### Surface energy among films that contain carbon

This section looks for a surface energy of 2.310 J/m², to within 0.080 J/m², among 15 films that contain carbon. The surface energy of each candidate is computed separately with SevenNet-0 in SevenNet 0.13.0. For each candidate, the mean nearest-neighbour distance from earlier calculations is given in the table.

```
candidate,crystal structure,film,mean nearest-neighbour distance (Å)
ZrNbCN(11-20),R3m,4.8 Å,2.169
HfNbC2(11-20),R-3m,8.0 Å,2.180
TiMoC(100),I-4m2,6.3 Å,2.052
MoC(10-10),NiAs type,10.1 Å,2.153
TiTaCN(11-20),R3m,4.6 Å,2.104
Hf4CN3(010),C2/m,6.4 Å,2.129
SnGeSiC(11-20),P3m1,7.4 Å,2.067
TaAlSiC(11-20),R3m,9.1 Å,2.197
NbVC(010),P2_1/m,4.5 Å,2.020
HfTaC2(11-20),R-3m,9.6 Å,2.177
Si3GeC2(100),C2,5.0 Å,1.904
ZrNbC2(11-20),R-3m,4.8 Å,2.209
Ti2Mo2CN(100),Imm2,6.3 Å,2.028
Ti2CN(110),P4/mmm,8.6 Å,2.073
Ti2NbCN2(001),Immm,9.1 Å,2.087
```

Since earlier results for films that contain carbon mostly pair a larger mean nearest-neighbour distance with a higher surface energy, the candidates are chosen accordingly.

Starting with ZrNbC2(11-20), the result is 2.993 J/m². This is too high, so a crystal with a smaller mean nearest-neighbour distance is next: Hf4CN3(010), with a mean nearest-neighbour distance of 2.129 Å. It gives 2.265 J/m². The crystal matches the target value 2.310 J/m² within the tolerance, which ends the search.